**Search for the pressure that gives HfO2 (P4_2/nmc) a target minimum optical phonon frequency**

The pressure is to be found at which HfO2 (P4_2/nmc) has a minimum optical phonon frequency of 52 cm⁻¹, within 3 cm⁻¹. Calculations are done with PBE in Quantum ESPRESSO 7.5. Runs can be performed at the following settings only: 0, 5, 15 and 20 GPa.

First, 15 GPa is tried, giving 116 cm⁻¹.

The result exceeds the target. To learn the direction, a second run is made at 5 GPa. It gives 97 cm⁻¹.

The last step went the right way, but not far enough. Further on, 0 GPa gives 54 cm⁻¹.

This is within the tolerance of the target, and the search ends.